This work finds, by PBEsol calculations with GPAW, the biaxial strain in the (0001) plane for which the density of Ti2PbC (P6_3/mmc) equals 8.425 g/cm³ to within 0.020 g/cm³. Within this study, simulations are restricted to -1.5, -0.75, 0, +0.75 and +1.5 %.

We start at -0.75 % and obtain 8.706 g/cm³. The value so far is too high. Since stretching a crystal usually lowers its density, the next run uses +0.75 % and gives 8.515 g/cm³. The linear estimate from the last two runs is about +1.46 %. At +1.5 %, nearest to it, the result is 8.421 g/cm³. This lies within the tolerance of the target, so the search ends after three runs.

Below, the runs appear in the order in which they were made.

| strain (%) | density (g/cm³) |
|---|---|
| -0.75 | 8.706 |
| 0.75 | 8.515 |
| 1.5 | 8.421 |